Target: a density of 13.24 g/cm³ for VW (Cmmm), within 0.03 g/cm³. Calculations with PBE in VASP 6.6.1 search over biaxial strain in the (001) plane. The search is limited to runs at -4.5, -3, -1.5 and 0 %.

The first run, at 0 %, gives 13.14 g/cm³.
Because stretching a crystal usually lowers its density, a value that is too low points to −1.5 %. That setting gives 13.31 g/cm³.
The target of 13.24 g/cm³ lies between the results for −1.5 % and 0 %, the two neighbouring settings, and is matched by neither within tolerance, so no setting is found. −1.5 % is closest, with 13.31 g/cm³. A linear estimate between them gives about −0.9 %.